Calculations with LDA in CP2K 2026.2 are used to find which of 15 sheets that contain sulfur has a work function of 6.00 eV to within 0.06 eV, treating one candidate at a time. The table below lists the mean nearest-neighbour distance of each candidate, as obtained in earlier calculations.

| candidate | form | mean nearest-neighbour distance (Å) |
|---|---|---|
| ZrTiSn2S8 | single layer | 2.4422 |
| MnPS3 | single layer | 2.1247 |
| ZrSnSe3S | single layer | 2.5954 |
| Zr2Se3S | single layer | 2.5871 |
| CoMoSe2S2 | 2 layers | 2.3019 |
| MoSO | 2 layers | 2.2281 |
| Ti4SeS7 | single layer | 2.3848 |
| ZrSnS4 | 3 layers | 2.5300 |
| Fe2SeS | single layer | 2.1606 |
| TiSnSe2S2 | 2 layers | 2.4775 |
| VS2 | single layer | 2.3116 |
| ZrSnSe2S2 | 2 layers | 2.5869 |
| Cr3S4 | single layer | 2.3268 |
| MnS2 | single layer | 2.2811 |
| Ti3Se4S2 | single layer | 2.4322 |

Among sheets that contain sulfur, earlier results indicate that a larger mean nearest-neighbour distance mostly goes with a larger work function. The search uses this as a guide. The first candidate is MnPS3, with a calculated work function of 5.07 eV. The result lies below the target. Moving to a larger mean nearest-neighbour distance, the next candidate is Ti4SeS7 (2.3848 Å), which gives 5.79 eV. Joining the last two results by a straight line places the target near a mean nearest-neighbour distance of 2.4607 Å. Among the candidates left, TiSnSe2S2 (2.4775 Å) is the closest, and its calculation yields 6.00 eV. This lies within the tolerance, and the crystal is accordingly the one being looked for.